Finding the right ionisation energy among films that contain indium

Using VASP with PBE+D3, we calculate the ionisation energy of 12 films that contain indium one at a time until one comes within 0.03 eV of 4.59 eV. The geometries were taken from an earlier relaxation carried out with PBE. Earlier calculations give the band gap of each candidate, as listed below.

| candidate | crystal structure | film | band gap (eV) |
|---|---|---|---|
| AlGaIn3As3N2(010) | Cm | 7.8 Å | 0.718 |
| InCuSe2(110) | I-42d | 8.3 Å | 0.612 |
| Al5Ga5In5As9P6(010) | – | 10 Å, P at the surface | 0.827 |
| Al2InAs2P(100) | Imm2 | 8.2 Å | 1.238 |
| Al5Ga5In5Sb6As9(010) | – | 10 Å, Sb at the surface | 0.274 |
| InSb(110) | zinc blende | 7.0 Å | 0.327 |
| Al3InSb2P2(010) | Cm | 10.6 Å | 0.850 |
| AlGaInAs3(010) | – | 10 Å, As at the surface | 0.802 |
| LiInSe2(010) | Pna2_1 | 8.6 Å | 1.855 |
| InAlN2(11-20) | P3m1 | 6.7 Å | 1.116 |
| CuInS2(110) | I-42d | 9.9 Å | 0.608 |
| GaInSbAs(11-20) | P3m1 | 8.7 Å | 0.886 |

The choice is guided by earlier results for films that contain indium: those whose band gap is larger mostly have an ionisation energy that is higher.

We begin with Al5Ga5In5As9P6(010), whose ionisation energy comes out as 5.10 eV. That is too high, so we turn to a crystal with a smaller band gap: InSb(110), whose band gap is 0.327 eV. It gives 4.60 eV. That settles it: this is the crystal the search set out to find.